Calculations with r2SCAN+D3(BJ)-ATM in the unnamed code were used to determine the share of Zr replaced by Ti at which Zr2N2O (I4/mmm) attains a refractive index of 2.314, within 0.030. Within this study, runs can be made at 0, 25, 50, 75 and 100 % and at no other setting.

At 25 %, the initial calculation yields 2.413. A second run at 0 %, made because the first value was too high and the direction not yet known, yields 2.301. This lies within the tolerance, and the search for 2.314 ended after two runs. Between the runs, interpolation places 2.314 at about 2.9 %.